# GaCuS2 (I-42d): finding the biaxial strain in the (001) plane that gives a chosen band gap

For GaCuS2 (I-42d) I wanted the biaxial strain in the (001) plane at which the band gap reaches 2.10 eV, within 0.01 eV. I searched for it with G0W0@HSE06 calculations in VASP 6.6.1. All structures come from an earlier relaxation with HSE06, and I used them as they were. Runs can be done at -1.5, -0.75, 0, +0.75 and +1.5 % and at no other setting.

I started at 0 %, which gave 2.12 eV.

The value is too high, and one run alone does not show the direction. A second run at +0.75 % gave 2.10 eV.

Since this lies within the tolerance, no further runs were needed. The search took two runs in total.